The electron affinity of films that contain germanium: locating a chosen value

To find which of 11 films that contain germanium reaches an electron affinity of 2.109 eV within 0.050 eV, calculations with PBE in the unnamed plane-wave code are made candidate by candidate.

The band gap of each candidate is known from earlier calculations and is listed below.

| candidate | crystal structure | film | band gap (eV) |
|---|---|---|---|
| SiGe(10-10) | R-3m | 5.7 Å, H-capped | 1.6 |
| SiGe3(11-20) | R3m | 10.0 Å, H-capped | 0.9 |
| GeTe(11-20) | R3m | 12.7 Å | 0.7 |
| Si5Ge(11-20) | P3m1 | 3.9 Å, H-capped | 2.1 |
| Ge3N4(0001) | P6_3/m | 4.7 Å | 0.4 |
| SiGeSn(010) | Cm | 4.2 Å, H-capped | 1.8 |
| CaMgGe(110) | half-Heusler | 19.2 Å | 0.6 |
| Ge2Sn3C(11-20) | P3m1 | 4.1 Å | 0.4 |
| MgGeO3(0001) | R-3 | 9.3 Å | 3.7 |
| K2Au2GeSe4(001) | Fddd | 11.8 Å | 1.5 |
| GeSn3(11-20) | P3m1 | 6.8 Å, H-capped | 1.2 |

Earlier results for films that contain germanium show that those with a larger band gap mostly have a smaller electron affinity, which guides the choice among these candidates. The search starts with Ge3N4(0001), which gives 5.712 eV. That is too high, so a crystal with a larger band gap comes next: Si5Ge(11-20), whose band gap is 2.1 eV. It gives 2.969 eV. Next, because the value is too high, comes MgGeO3(0001), whose band gap of 3.7 eV is larger. Its result is 2.141 eV. The crystal thus meets the target within the tolerance, and the search ended.